The question here is which of 10 crystals that contain arsenic has a band gap of 0.228 eV, within 0.020 eV. The band gap is calculated one candidate at a time with PBEsol in GPAW 26.7.0 with local orbitals. A separate method, PBE, was used to relax the crystal structures before these calculations were made. For every candidate, the mean atomic mass is already available, as shown below.

```
candidate          mean atomic mass (u)
In3AsPN (P3m1)                    77.39
LiFeAs2O7 (C2)                    29.51
AlGa2As3 (I-4m2)                  65.20
Al3In3Sb4AsP (Cm)                 84.86
Ga4Sb2AsP (P1)                    78.54
GaCoCuAs (Pmn2_1)                 66.78
AlGa3As2P2 (Fmm2)                 55.99
Al2SbAs (P3m1)                    62.66
AlGaInAs3 (Imm2)                  72.72
AlCoCuAs (Pmn2_1)                 56.10
```

Earlier results for crystals that contain arsenic show that those with a higher mean atomic mass mostly have a lower value of the band gap. This was used to guide the choice of candidates. Starting with AlGa2As3, the band gap comes out as 0.604 eV. The value is too high. The next choice is therefore Ga4Sb2AsP, which has a higher mean atomic mass of 78.54 u, and its result is 0.000 eV. A linear estimate points to a mean atomic mass of about 73.50 u. Among the remaining crystals, AlGaInAs3 is closest (72.72 u). For it, 0.230 eV is found. This matches the target of 0.228 eV within the tolerance, so the search among the crystals ends here.